The task is to find the biaxial strain in the (110) plane that brings the band gap of GaCuSe2 (I-42d) to 1.325 eV, within 0.006 eV. Each run uses HSE06 in the unnamed code. Runs are possible at 0, +0.75, +1.5 and +2.25 % only.

The first run, at +2.25 %, gives 1.240 eV.

The opening run takes the outermost setting and falls short of the target. No setting lies further out, so the next candidate is +1.5 %. It gives 1.294 eV.

A straight line through the two latest results meets the target near +1.07 %. The closest available setting is +0.75 %, which gives 1.329 eV.

With this result inside the tolerance, the search concludes after three runs.